Screening crystals of space group P-4m2 for a given mean nearest-neighbour distance

Which of 11 crystals of space group P-4m2 has a mean nearest-neighbour distance of 2.735 Å, within 0.030 Å? The mean nearest-neighbour distance is calculated with MACE-MPA-0 in MACE 0.3.16, one candidate at a time.

We already know the mean atomic mass of every candidate. The values are listed here.

| candidate | mean atomic mass (u) |
|---|---|
| LiMg2In2Ni3 | 57.66 |
| SiSn3 | 96.05 |
| Mg2CdP2 | 44.59 |
| V3Ga2Fe3C2 | 48.38 |
| ZrHf3S8 | 73.60 |
| SiC3 | 16.03 |
| Sc2PdPtSb2 | 105.82 |
| Ga3CuP2Se2 | 61.58 |
| ZrHfO4 | 55.62 |
| AlGa7N8 | 39.19 |
| FeCo2Ni4Pt | 75.45 |

The choice follows a trend seen in earlier results for crystals of space group P-4m2. Those with a higher mean atomic mass mostly have a larger mean nearest-neighbour distance.

First comes ZrHfO4. Its result is 2.075 Å.

This is too low. So a crystal with a higher mean atomic mass is next: Sc2PdPtSb2, with a mean atomic mass of 105.82 u. It gives 2.747 Å.

This is the crystal that was sought.